For CoNiAu2Sn4 (C2/m), we look for the biaxial strain in the (001) plane that brings the volume per atom to 19.36 Å³, within 0.03 Å³. Each setting is calculated with WC, using SIESTA. The calculations are limited to -4.5, -3, -1.5 and 0 %, and no other settings are possible.

Run 1 is at -4.5 %. It gives 18.80 Å³. Current value: too low. Because stretching a crystal usually gives it more volume, the search moves toward -1.5 %. Result: 19.15 Å³. A straight line through the last two runs reaches the target at about +0.3 %. The nearest available setting is 0 %, which gives 19.37 Å³. The run at 0 % gives 19.37 Å³, close enough to 19.36 Å³. The search is finished after three runs.

All runs from this search are collected below in the order they were carried out.

\begin{tabular}{lr}
\hline
strain (\%) & volume per atom (Å³) \\
\hline
-4.5 & 18.80 \\
-1.5 & 19.15 \\
0 & 19.37 \\
\hline
\end{tabular}